### Au2C2SN2O (Pm): maximum zone-centre phonon frequency without LO shift against biaxial strain in the (001) plane

Target: maximum zone-centre phonon frequency without LO shift of Au2C2SN2O (Pm) equal to 2322.9 cm⁻¹ ± 0.7 cm⁻¹, varying the biaxial strain in the (001) plane. Method: HSE06+D3, run in VASP. Only the settings 0, +1, +2 and +3 % can be computed.

Starting at 0 %, the result is 2327.2 cm⁻¹. An extreme setting was used first and gave a value above the target. The search is thus confined to the settings on the opposite side, of which +2 % is taken next. It yields 2319.4 cm⁻¹.

From the last two runs a linear estimate gives about +1.1 %, so the next run is at +1 %, the nearest setting to it. It returns 2322.7 cm⁻¹. The deviation from 2322.9 cm⁻¹ is within the tolerance. The search is complete after three runs.

Every run from the preceding description appears in the table below, in sequence.

```
strain (%)  max. phonon at Γ, no LO shift (cm⁻¹)
0                                         2327.2
2                                         2319.4
1                                         2322.7
```